Goal: find which of 10 sheets that contain niobium comes to a work function of 5.89 eV, within 0.07 eV. I ran PBE+D3(BJ) in VASP, one candidate after another. The mean nearest-neighbour distance of each candidate is already known from earlier calculations, and I list it in the table below.

```
candidate	form	mean nearest-neighbour distance (Å)
NbWS4	3 layers	2.4181
NbIN	turned 180°, I over I	2.3517
Nb2CS2	2 layers	2.3275
NbSbSe4	2 layers	2.6025
HfNbS4	2 layers	2.4866
ScNbTe2Se2	single layer	2.6840
NbO2	3 layers	2.0760
YNbSe4	single layer	2.6339
ScNbSe2S2	single layer	2.5225
TaNbO4	2 layers	2.0271
```

For sheets that contain niobium, earlier results point to a pattern: a larger mean nearest-neighbour distance usually comes with a smaller work function. That is what I went by here.

1. First candidate: YNbSe4, with 5.68 eV.
2. Since the result is below the target, I picked NbSbSe4, with a smaller mean nearest-neighbour distance of 2.6025 Å. Its result is 5.24 eV.
3. NbSbSe4 broke the rule of thumb, moving away from the target, so mean nearest-neighbour distance is only a rough guide. The search continued. To bring the value up I chose NbWS4, with a smaller mean nearest-neighbour distance (2.4181 Å). It gives 5.91 eV.

This crystal is the match, and the search is finished after three runs.